# Finding the pressure that gives ZrTi2VSi4 (Pmmm) a target lattice parameter a

Which pressure gives ZrTi2VSi4 (Pmmm) a lattice parameter a of 3.465 Å, within 0.006 Å? We address this with PBEsol calculations in GPAW 26.7.0. Calculations are available only at 0, 5, 10 and 20 GPa.

We begin with 0 GPa, which gives 3.587 Å. The result to date is too high. The next step follows from the fact that pressure usually shortens the lattice parameters. Setting 5 GPa gives 3.550 Å. Fitting a straight line to the last two points gives roughly 16.5 GPa. The nearest setting we can use is 20 GPa. It returns 3.468 Å. This agrees with the target within the tolerance, and the search ends.